This section searches 14 sheets that contain sulfur for a minimum direct gap of 2.51 eV, with a tolerance of 0.06 eV. The minimum direct gap of each candidate is computed in turn with GPAW 26.7.0 at the r2SCAN+D3(BJ) level. The table below lists the mean nearest-neighbour distance of each candidate, taken from earlier calculations.

| candidate | form | mean nearest-neighbour distance (Å) |
|---|---|---|
| ZnPS3 | 2 layers | 2.1340 |
| HfSnS4 | 2 layers | 2.5452 |
| GaInSeS | parallel, Se over S | 2.4908 |
| GaS | turned 180°, S over a hollow | 2.3364 |
| As2S3 | 2 layers | 2.2657 |
| GaInS2 | single layer | 2.4321 |
| W2TeS3 | single layer | 2.4533 |
| Bi2Te2S | turned 180°, Te over S | 3.0135 |
| HfSeS | parallel, Se over Hf | 2.5848 |
| Ga2In2Se3S | 2 layers | 2.5088 |
| Ga4SeS3 | 2 layers | 2.3558 |
| Ga2TeS | single layer | 2.4642 |
| ZrSeS2 | single layer | 2.3933 |
| SnS2 | single layer | 2.5684 |

The choice was guided by earlier results for sheets that contain sulfur, in which a larger mean nearest-neighbour distance mostly comes with a smaller minimum direct gap.

Starting with HfSeS, the calculated minimum direct gap is 1.89 eV. Since the value is too low, the next candidate should have a smaller mean nearest-neighbour distance. ZrSeS2 (2.3933 Å) is chosen and gives 1.25 eV. The value for ZrSeS2 is further from the target than expected from its mean nearest-neighbour distance, which shows that mean nearest-neighbour distance is not all that counts. Because the result is too low, As2S3 is calculated next, as its mean nearest-neighbour distance of 2.2657 Å is smaller. It gives 2.48 eV. The result matches the target of 2.51 eV, so this is the crystal sought. The search took three runs.